## Search over share of Sr replaced by Ba for a set lattice parameter a in SrO (rock salt)

For SrO (rock salt), the question is which share of Sr replaced by Ba gives a lattice parameter a of 5.2256 Å, to within 0.0200 Å. It is answered with PET-OMAD-S calculations in UPET. No settings other than 0, 25, 50, 75 and 100 % are available for calculation.

The search starts at 50 %, which gives 5.3395 Å.

Too high, but a single run cannot show which way to go. A second run at 25 % gives 5.2382 Å.

That meets the target of 5.2256 Å within the tolerance, and the search stops after two runs.